This search asks which of 15 crystals of space group P4/mmm that contain selenium reaches a mean nearest-neighbour distance of 2.818 Å, within 0.040 Å. We use PBEsol in Quantum ESPRESSO and calculate one candidate at a time. To guide the search, we can use the mean atomic mass of each candidate, which is already known and given in the table.

| candidate | mean atomic mass (u) |
|---|---|
| Sc2SeN | 45.7 |
| Ca2TeSe | 71.7 |
| Pb2SeS | 131.4 |
| LiAgSe | 64.6 |
| TeSe | 103.3 |
| TiCdSeO2 | 54.2 |
| ZrZnSeO2 | 53.5 |
| ZrCdSeO2 | 62.9 |
| Cd3SnSe4 | 96.5 |
| K4TeSe | 60.5 |
| ZrHgSeO2 | 80.6 |
| VCdSeO2 | 54.9 |
| Zn3CdTe3Se | 96.3 |
| CaPbSe2 | 101.3 |
| SnPbTeSe | 133.1 |

A useful guide here comes from earlier results for crystals of space group P4/mmm that contain selenium. In these, a higher mean atomic mass is mostly found together with a larger mean nearest-neighbour distance, and we chose candidates accordingly.

1. Our first choice is TeSe, with a calculated mean nearest-neighbour distance of 2.912 Å.
2. That is too high. The next candidate should have a lower mean atomic mass, so we choose Zn3CdTe3Se, with 96.3 u, and obtain 2.811 Å.

With this result the crystal meets the requirement, and the search stops.